Tuning the volume per atom of ZrTiN2 (P4/mmm) by strain along [001] under uniaxial stress

The question is at which strain along [001] under uniaxial stress the volume per atom of ZrTiN2 (P4/mmm) equals 11.09 Å³, to within 0.01 Å³. It is answered by PBE calculations carried out in VASP. Runs are available only at the following settings: -0.5, 0, +0.5 and +1 %.

Run 1, at 0 %: 11.02 Å³. The current result is too low. It is known that stretching a crystal usually gives it more volume. Accordingly, +1 % is chosen next. Result: 11.09 Å³. The search is terminated: the tolerance is satisfied after two runs.